Calculations with rigid-ion Morse in LAMMPS 22 Jul 2025 are used to find the pressure at which the density of TiGeO4 (F-43m) is 2.415 g/cm³, within 0.006 g/cm³. Runs can be performed at 0, 1.5, 3, 4.5 and 6 GPa and at no other settings.

The initial run is made at 1.5 GPa and yields 2.352 g/cm³. The current value is too low. It is known that pressure raises the density. The search therefore moves to 3 GPa, which yields 2.384 g/cm³. A straight line through the last two runs reaches the target at about 4.5 GPa. The nearest available setting, 4.5 GPa, gives 2.414 g/cm³. The result is within the tolerance, so the search is complete after three runs.